**Screen of crystals that contain tantalum by shear modulus**

The target is a shear modulus of 100.5 GPa, with a tolerance of 4.0 GPa, among 12 crystals that contain tantalum. Each candidate is calculated in turn with PET-MAD-S 1.6 in UPET.

The table below lists the formation energy of each candidate, taken from earlier calculations.

| candidate | structure | formation energy (eV/atom) |
|---|---|---|
| TaNb2Ru9 | P4/mmm | −0.1593 |
| TiTaAl2 | Amm2 | −0.3688 |
| TaWGe | P3m1 | 0.2513 |
| TaNbMo2As4 | Pm | −0.4599 |
| TaNb2P3 | Cm | −1.0814 |
| TaNb3P4 | C2 | −1.0838 |
| HfTa2N3 | P-3m1 | −1.3147 |
| Ta4NbC5 | R-3m | −0.7263 |
| TaNb4C2N3 | Pm | −1.0276 |
| TaW | Imma | −0.0842 |
| TaNbSe8 | P422 | −0.5875 |
| TaRuN2 | P3m1 | −0.4147 |

For crystals that contain tantalum, earlier results suggest that the shear modulus is mostly lower where the formation energy is higher. Candidates are chosen with this in mind.

The first candidate is TaNbSe8, and its shear modulus comes out as 35.8 GPa.

With the result too low, HfTa2N3 follows, having a lower formation energy of −1.3147 eV/atom. It gives 99.7 GPa.

This is the crystal that was looked for, so the search ends here.